For Mg2SeS (P3m1), which thickness of a film with (11-20) faces gives a mean nearest-neighbour distance of 2.4516 Å, within 0.0020 Å? Each run is a PBE calculation in VASP. Runs can be made only at 4.1, 6.2, 8.3 and 10.4 Å. Settings in between cannot be run.

A first calculation at 8.3 Å yields 2.4415 Å.

This is too low. One run does not show the direction. A second run at 10.4 Å gives 2.4527 Å.

This lies within the tolerance. The search ends.